Goal of this workflow: among 12 crystals that contain lead, find one whose formation energy is within 0.0900 eV/atom of -1.9445 eV/atom. The candidates are calculated one at a time in VASP at the PBE level.

From earlier calculations, the volume per atom of every candidate is already known:

```
candidate                  volume per atom (Å³)
Mg3Zn2Pb3S8 (C2/m)                         21.4
HfPbSO2 (P4/mmm)                           17.7
Pb2BiAsS6 (C2/m)                           25.1
Li4GaAu2Pb (R3m)                           17.1
TiMoPb2O6 (Fm-3m)                          12.8
CaZr2PbO6 (I-42m)                          13.9
BaSrZrPbO6 (Pmmm)                          15.4
PbSbO2 (P6_3/mmc)                          19.5
Sr2Pb2Bi3Cl3 (Cm)                          35.0
TaPbO3 (cubic perovskite)                  13.6
Pt2PbTeS2 (P-4m2)                          25.1
Sr2TiPbO6 (I4/m)                           13.7
```

Previous results for crystals that contain lead show formation energy mostly increasing with volume per atom, so the candidates are chosen with that in mind.

We start with Sr2Pb2Bi3Cl3, which gives -1.0725 eV/atom. Above target. Going to a smaller volume per atom, we calculate Pb2BiAsS6 (25.1 Å³) and get -0.1070 eV/atom. For Pb2BiAsS6, the value went the wrong way despite the rule of thumb. The volume per atom does not tell the whole story. We need to come down, so we try TiMoPb2O6, whose volume per atom of 12.8 Å³ is smaller. The calculation gives -1.9263 eV/atom. This crystal meets the target within the tolerance. The search took three runs in total.